## Search over biaxial strain in the (010) plane for a specified in-plane stress of Ge2SeS (Pmn2_1)

This memo sets out a search for the biaxial strain in the (010) plane giving Ge2SeS (Pmn2_1) an in-plane stress of -1.73 GPa within 0.20 GPa, using rev-vdW-DF2 calculations in VASP 6.6.1. The settings that can be calculated are -1.6, -0.8, +0.8 and +1.6 %. Values in between cannot be run.

A first calculation at +0.8 % yields 0.74 GPa. The result stands too high, and more stretching needs more tensile stress. On that basis -1.6 % is chosen next and gives -1.74 GPa. The result is within tolerance of the target of -1.73 GPa, and the search closes here.